Which pressure brings Pt2Si (I4/mmm) to the desired lattice parameter a

The question was at which pressure the lattice parameter a of Pt2Si (I4/mmm) comes to 3.9524 Å, within 0.0020 Å. I answered it by calculations with optB88-vdW in CP2K 2026.2. Please keep in mind that the runs are restricted to 0, 2.5, 5 and 7.5 GPa.

The first run, at 0 GPa, gave 3.9755 Å. It is known that pressure usually shortens the lattice parameters. As the value was too high, the next run used 2.5 GPa, and the result was 3.9634 Å. The last two runs, joined by a straight line, suggest about 4.8 GPa. At 5 GPa, the nearest setting available, the result was 3.9520 Å. As this is within the tolerance, no further runs were needed. The search took three runs in total.